For ZrHfO4 (P-4m2), which pressure brings the lattice parameter a to 3.54 Å, give or take 0.01 Å? We find out by running PET-MAD-S 1.6 in UPET. Only the settings 0, 2.5, 5 and 10 GPa can actually be computed here.

We start at 5 GPa and get 3.57 Å. The current value is too high. From physics, pressure usually shortens the lattice parameters, so the search moves on to 10 GPa. The result is 3.54 Å. This is within the tolerance, and no further runs are needed.